Calculations with PBE+D3(BJ) in GPAW 26.7.0 are used to identify, among 11 crystals of four elements, a crystal with an effective hole mass of 0.474 mₑ, within 0.030 mₑ. Candidates are taken one at a time. These calculations used structures relaxed in advance with PBE. Earlier calculations give the following values of minimum direct gap for the candidates.

\begin{tabular}{lr}
\hline
candidate & minimum direct gap (eV) \\
\hline
NaBiP2Se6 (P2\_1) & 1.8 \\
LaLuAl2O6 (I-42m) & 3.9 \\
MgZnCdTe3 (P3m1) & 1.0 \\
MgZnCdS3 (P3m1) & 1.7 \\
AlB2AsP2 (P3m1) & 1.4 \\
Al2Ga4As3P3 (Cm) & 1.0 \\
MgZn2CdSe4 (P-42m) & 1.2 \\
MgZnCdSe3 (P3m1) & 1.0 \\
Al3Ga3AsP5 (Pmm2) & 1.5 \\
AlGaInP3 (Imm2) & 1.4 \\
AlGa5As3P3 (Pm) & 1.0 \\
\hline
\end{tabular}

The choice was guided by a trend found in earlier results for crystals of four elements: where the minimum direct gap is larger, the effective hole mass is mostly larger as well. The first candidate is AlB2AsP2, with a calculated effective hole mass of 0.333 mₑ. The result lies below the target, so MgZnCdS3, whose minimum direct gap is larger at 1.7 eV, is calculated next. It yields 0.468 mₑ. As the result lies within the tolerance, the search ended with this crystal.